# Finding the pressure at which CoAg (R-3m) reaches a target change in volume per atom

We sought the pressure at which the change in volume per atom of CoAg (R-3m) reaches −4.62 %, within 0.20 %, using EAM calculations in LAMMPS 22 Jul 2025. Only the settings 2, 4, 6 and 8 GPa are accessible in the present set of runs.

The first run, at 6 GPa, gives −3.58 %. The value exceeds the target, and with a single run the direction is unknown. At 4 GPa, a second calculation gives −2.45 %. At 8 GPa, the setting closest to the linear estimate of 7.8 GPa, the result is −4.66 %. This lies within the tolerance, and the search for −4.62 % ended after three runs.